Lattice parameter a of Pd4SiGe (Pmmn) as a function of pressure

The search determines the pressure at which the lattice parameter a of Pd4SiGe (Pmmn) reaches 4.3190 Å to within 0.0030 Å, using r2SCAN calculations in VASP 6.6.1. The runs are restricted to 0, 2, 4 and 6 GPa.

At 0 GPa the result is 4.3409 Å. It is known that pressure usually shortens the lattice parameters. As the value obtained so far is too high, 4 GPa is chosen next and yields 4.2949 Å. By a straight line through the two latest runs, the target lies at about 1.9 GPa, so 2 GPa is next, giving 4.3171 Å. The result matches the target of 4.3190 Å within the tolerance, so the search ends after three runs.